The target is a lattice parameter c of 4.4183 Å for S (P3_121), with a tolerance of 0.0400 Å. We vary the share of S replaced by Se and calculate each setting with PBE+D3(BJ) in ABINIT 10.8.3. Only the settings 0, 33.3, 66.7 and 100 % can be computed, and the search is restricted to these values.

A first run at 100 % yields 5.1309 Å.

Because the first run already sat at the end of the range and came out too high, every remaining setting lies on one side of it. We therefore continued with 66.7 % and obtained 4.9047 Å.

The result moved toward the target without reaching it. Going further, to 33.3 %, gives 4.6703 Å.

Still short of the target, though the direction is right. A run at 0 % gives 4.4254 Å.

This meets the target of 4.4183 Å within the tolerance, so no further runs are needed.